We look for a crystal with a minimum direct gap of 4.069 eV, within 0.100 eV. There are 12 crystals that contain zinc to choose from. Each candidate is calculated on its own, with r2SCAN+D3(BJ) in the unnamed plane-wave code. The table below shows the mean nearest-neighbour distance for each candidate. These values come from earlier calculations.

```
candidate      structure  mean nearest-neighbour distance (Å)
ZnH10C10N2Cl4     P2_1/c                                1.310
Sc2ZnO4           spinel                                2.038
Sc3ZnGaCdO8          R3m                                2.032
MgZnO2            Pmc2_1                                1.957
ZnCN2              I-42d                                1.409
Zn6Se5S               R3                                2.391
ZnH10C10I4N2      P2_1/c                                1.375
Zn2SiGeP4            I-4                                2.283
ZnGeP2             I-42d                                2.329
MgZnH4O4            C2/m                                1.186
ZnH6C2            P2_1/c                                1.185
Zn5CdTe5S           P3m1                                2.575
```

This rule holds for crystals that contain zinc in earlier results: if the mean nearest-neighbour distance is larger, the minimum direct gap is mostly smaller. It guides the search. We start with ZnH10C10I4N2. Its minimum direct gap comes out as 1.390 eV. The result is too low, so we go to a smaller mean nearest-neighbour distance. The next candidate is ZnH6C2 (mean nearest-neighbour distance 1.185 Å). We get 4.866 eV. The linear estimate for the mean nearest-neighbour distance is about 1.229 Å. No crystal left matches it exactly. MgZnH4O4 comes closest with 1.186 Å and gives 4.086 eV. This is the crystal we were looking for.